**Exercise: the pressure that gives ScSb3Te3Se3 (Cm) a chosen minimum direct gap**

Problem: for ScSb3Te3Se3 (Cm), which pressure brings the minimum direct gap to 0.552 eV within 0.020 eV? Each trial is an LDA calculation in GPAW. A separate method, PBE, was used to relax the structures first. Only the settings 0, 1, 2 and 3 GPa can be used for runs.

The first run, at 1 GPa, gives 0.676 eV.

This is too high, and one run cannot show which way to go, so a second run is made at 2 GPa. It gives 0.564 eV. This lies within the tolerance, so the search ends after two runs.